One candidate at a time, the band gap is calculated with RPBE in SIESTA 5.4.2 until one of 10 crystals of four elements gives 4.9 eV within 0.2 eV. Geometries come from an earlier relaxation with LDA. Each candidate's mean atomic mass is already available:

```
candidate,structure,mean atomic mass (u)
SiGeN2O,P2_1,28.95
Ti3Co3Si2Ge,P-62m,49.91
MgTiBi2O6,R3,58.61
Li2Bi2Se3S,Imm2,87.60
NiPdSiGe,Pmc2_1,66.46
ScAl2GaO6,R3,26.46
BaCaZr2O6,Pm,45.59
ZnGaNiBi,P3m1,100.69
Rb4Ca3CdCl12,Im-3m,50.00
NaAg2SbS4,I-42m,61.09
```

Guide for the search: in crystals of four elements, earlier results pair a higher mean atomic mass mostly with a smaller band gap.

First run on SiGeN2O: 4.2 eV.

Since the value is below the target, ScAl2GaO6 follows, with its lower mean atomic mass of 26.46 u. It gives 4.9 eV.

That matches the target within tolerance. The search ends with this crystal.